Which share of Cd replaced by Zn gives Cd2HgO3 (R-3m) a volume per atom of 15.754 Å³, within 0.200 Å³? We address this with MACE-MPA-0 calculations in MACE. Calculations are available only at 0, 25, 75 and 100 %.

At 75 %, the first calculation yields 13.550 Å³. The result lies below the target. A second run at 100 % is needed to find the direction. It yields 12.663 Å³.

The last step went the wrong way. We move to the other side, to 25 %. It gives 14.987 Å³. A linear estimate places the target near 0 %. The closest available setting is 0 %. The run gives 15.838 Å³. The target, 15.754 Å³, is thus met within the tolerance. In total the search took four runs.

The runs described above are collected below in the order performed.

```
share replaced (%)  volume per atom (Å³)
75                                13.550
100                               12.663
25                                14.987
0                                 15.838
```